Picking a crystal with a set substitution energy from indium-doped crystals that contain sulfur

To find a crystal among 9 indium-doped crystals that contain sulfur with a substitution energy of 2.052 eV (within 0.080 eV), I calculated candidates one at a time using LDA in CP2K. Based on earlier calculations, the candidates have the following change in volume per atom:

```
candidate,crystal structure,defect,change in volume (%)
SnSeS,I4_1md,"In-doped, cell of 24 atoms",-0.485
Ge3TeSeS,P3m1,"In-doped, cell of 24 atoms",0.828
MoSeS,P3m1,"In-doped, cell of 36 atoms",1.717
ZnPbS2,R-3m,"In-doped, −4.5% biaxial strain in the (0001) plane, cell of 32 atoms",0.587
ZnCu2GeS4,I-42m,"In-doped, cell of 40 atoms",2.284
SnPb3S4,Cmmm,"In-doped, cell of 32 atoms",-0.627
ZnS,zinc blende,"In-doped, cell of 32 atoms",2.888
Cd2HgS3,Imm2,"In-doped, −0.75% biaxial strain in the (001) plane, cell of 30 atoms",0.884
MgCdS2,R-3m,"In-doped, cell of 28 atoms",0.583
```

The choice is guided by a trend seen in earlier results for indium-doped crystals that contain sulfur: a larger change in volume per atom mostly goes with a higher substitution energy.

The first candidate is In-doped Ge3TeSeS, and its substitution energy comes out as −0.245 eV. The value falls short, so the choice falls on In-doped ZnS, which has a larger change in volume per atom of 2.888 %. It gives 2.016 eV. This crystal matches 2.052 eV within tolerance, which ends the search.